Dependence of the in-plane stress of MnFeCoPt (Pmmm) on biaxial strain in the (100) plane

Using PBE in VASP, we search for the biaxial strain in the (100) plane at which MnFeCoPt (Pmmm) has an in-plane stress of −1.1 GPa, to within 0.2 GPa. Calculations are available only at -1, -0.5, +0.5 and +1 %.

The calculation at +0.5 %, the starting point, gives 1.1 GPa. It is known that more stretching needs more tensile stress. As the result was too high, the search moved to −0.5 % and obtained −1.2 GPa. This result lies within the tolerance, which ends the search after two runs.